Using MACE with MACE-MPA-0+D3(BJ), runs at several settings were made to find the share of In replaced by Al at which the volume per atom of Ga3InSeS3 (P3m1) is 22.84 Å³, within 0.06 Å³. Only the settings 0, 33.3, 66.7 and 100 % were available for the runs.

At 33.3 %, the first calculation gives 23.68 Å³. Because the value is too high and the direction is not yet known, the next run was made at 0 %, and it gives 23.99 Å³. The previous step went the wrong way, and so the next run at 100 %, on the other side, gives 22.83 Å³. This is close enough to the target of 22.84 Å³, so the search ended after three runs. If one interpolates between the runs, the value of exactly 22.84 Å³ would lie at about 99.2 %.